### Exercise: tuning the mean nearest-neighbour distance of GaCuS2 (P3m1) through the biaxial strain in the (0001) plane

The task is to find the biaxial strain in the (0001) plane that brings the mean nearest-neighbour distance of GaCuS2 (P3m1) to 2.2478 Å, within 0.0020 Å. Each run is a calculation with PBE in GPAW. The calculations are limited to the settings -4.5, -3, -1.5 and 0 %.

The first run is at 0 %. It gives 2.2867 Å.

We have a value that is too high. It is known that stretching a crystal usually moves its atoms apart. That points the search toward -3 %. With -3 % we obtain 2.2598 Å.

From the last two points, a straight line predicts the target at roughly -4.3 %. We choose -4.5 %, which is closest. The result is 2.2487 Å.

That is close enough to 2.2478 Å. No further run is needed.